Here it is shown how the pressure can be found at which the mean nearest-neighbour distance of Li2HfF6 (P-31m) equals 1.9766 Å to within 0.0040 Å. Each run is a calculation with vdW-DF3-opt2 in Quantum ESPRESSO 7.5. For this question, the settings at which runs can be carried out are 0, 3, 6 and 9 GPa, and no others.

At 6 GPa, the first run gives 1.9503 Å.

So far the result is too low. It is known that pressure usually brings the atoms closer together. Accordingly, 0 GPa is tried next, and 2.0127 Å is obtained.

If a straight line is drawn through the last two results, the target is reached at about 3.5 GPa. The run is made at the nearest available setting, 3 GPa, and gives 1.9791 Å.

The result is close enough to the target, 1.9766 Å, and no further runs are needed. In total, three runs were made.